We determine the pressure at which the volume per atom of LuYZrTa (Pmm2) reaches 21.53 Å³, within 0.10 Å³, using PBEsol calculations in VASP. Calculations are available only at 0, 2, 4 and 8 GPa.

At 0 GPa, the first calculation yields 23.53 Å³. It is known that pressure lowers the volume per atom. As the result was too high, the search moved to 4 GPa and obtained 22.46 Å³. The linear estimate from the last two runs places the target near 7.5 GPa. We run at 8 GPa, the closest available setting, and obtain 21.57 Å³. With this, the search for 21.53 Å³ is complete after three runs.